### Search over share of S replaced by Se for a wanted lattice parameter b of WMoS4 (single layer)

For WMoS4 (single layer), the share of S replaced by Se was sought at which the lattice parameter b equalled 5.563 Å to within 0.010 Å. The runs used PET-MAD-S 1.6 in UPET. Only the settings 0, 12.5, 62.5, 75 and 100 % were available for the runs.

A first calculation was made at 62.5 %. The result was 5.675 Å. As the value exceeded the target and one run could not show the direction, a second run was made at 0 %. It returned 5.538 Å. A linear estimate from the last two runs put the target at about 11 %, so the next run was made at the nearest available setting, 12.5 %. It gave 5.566 Å. This value was accepted as within the tolerance, which ended the search.